Sought is a crystal among 13 crystals of space group P6/mmm that contain phosphorus whose density lies within 0.10 g/cm³ of 2.46 g/cm³. Calculations use PBE in the unnamed code, one candidate after another. Known in advance is the mean atomic mass of every candidate:

| candidate | mean atomic mass (u) |
|---|---|
| Al2P3 | 29.4 |
| SbP2 | 61.2 |
| Nb2P3 | 55.7 |
| SbP5 | 46.1 |
| Al3B2P | 22.3 |
| Sr2CdP3 | 63.4 |
| AlP5 | 30.3 |
| Li3Si5P | 21.4 |
| SnP5 | 45.6 |
| Li2Si4P | 22.5 |
| Ca2P | 37.0 |
| Sc2GaP3 | 42.1 |
| W3Sn2P | 136.7 |

Earlier results for crystals of space group P6/mmm that contain phosphorus show that those with a higher mean atomic mass mostly have a higher density. This guides the choice of the next candidate.

Starting with Ca2P, the result is 2.08 g/cm³. To bring the value up, SnP5 is taken next, since its mean atomic mass is higher (45.6 u). The result is 2.80 g/cm³. A straight line through the last two results puts the target at a mean atomic mass of about 41.5 u. Of the crystals left, Sc2GaP3 comes nearest (42.1 u) and gives 2.46 g/cm³. Here the crystal meets the target of 2.46 g/cm³, and no further candidates need checking.